Target maximum zone-centre phonon frequency without LO shift: a search among crystals of three elements

This workflow searches 11 crystals of three elements for a maximum zone-centre phonon frequency without LO shift of 174.6 cm⁻¹, accepting results within 20.0 cm⁻¹. Each candidate is calculated in turn with PBE in CP2K. Each candidate's mean nearest-neighbour distance has already been calculated. The values are summarised in the table below.

| candidate | structure | mean nearest-neighbour distance (Å) |
|---|---|---|
| CoIrSi2 | P4/mmm | 2.46 |
| GaInP2 | R3m | 2.44 |
| AlInO3 | R3c | 1.96 |
| ScBN2 | P4/mmm | 2.11 |
| AlNi2W | Heusler | 2.56 |
| LiGaAg2 | Heusler | 2.76 |
| Ti2SiGe | Pmmm | 2.63 |
| TiZnIr2 | Heusler | 2.65 |
| LiInS2 | P3m1 | 2.44 |
| Ca2PbBr6 | P-3m1 | 3.10 |
| PtIrSi2 | Pmm2 | 2.43 |

Among crystals of three elements, a larger mean nearest-neighbour distance has mostly gone with a lower maximum zone-centre phonon frequency without LO shift in earlier results. The search uses this to decide which candidate to try.

The search starts with CoIrSi2. Its maximum zone-centre phonon frequency without LO shift comes out at 440.6 cm⁻¹.

The result lies above the target. We therefore move to a larger mean nearest-neighbour distance and try Ca2PbBr6 (3.10 Å), which gives 183.2 cm⁻¹.

This crystal meets the target of 174.6 cm⁻¹, which concludes the search after two runs.